## Which of the crystals of space group C2/m has the wanted Fermi velocity

We look for a crystal with a Fermi velocity of 4.5 ×10⁵ m/s within 0.3 ×10⁵ m/s among 11 crystals of space group C2/m. Each candidate gets its own PBEsol calculation in the unnamed plane-wave code. For each candidate, the table gives the mean nearest-neighbour distance known from earlier calculations.

```
candidate  mean nearest-neighbour distance (Å)
FeNi                                      2.46
Al3Sn                                     2.86
Na                                        3.68
Ta2Cl                                     2.58
FePt                                      2.58
AgAu3                                     2.87
FePd                                      2.52
CoNi2Pt                                   2.49
V2GeC                                     2.15
Al2NiRh                                   2.50
NiPd                                      2.51
```

To choose candidates, we use a trend from earlier results: among crystals of space group C2/m, a larger mean nearest-neighbour distance mostly comes with a higher Fermi velocity.

The first candidate is Na, and its Fermi velocity comes out as 10.0 ×10⁵ m/s.

The result exceeds the target. Next comes Al3Sn, whose mean nearest-neighbour distance is smaller at 2.86 Å, and it yields 11.2 ×10⁵ m/s.

With Al3Sn, the value moves the wrong way, which shows that the mean nearest-neighbour distance is not the only factor. We keep searching. We need a smaller mean nearest-neighbour distance and take FeNi, with 2.46 Å. It returns 2.7 ×10⁵ m/s.

A linear estimate from the last two results suggests a mean nearest-neighbour distance of roughly 2.54 Å. The closest remaining candidate is FePd (2.52 Å), which yields 3.8 ×10⁵ m/s.

Too low, so we turn to a larger mean nearest-neighbour distance and pick Ta2Cl (2.58 Å). The result is 4.3 ×10⁵ m/s.

This meets the target 4.5 ×10⁵ m/s, so this crystal is the one we look for. The search ends after five runs.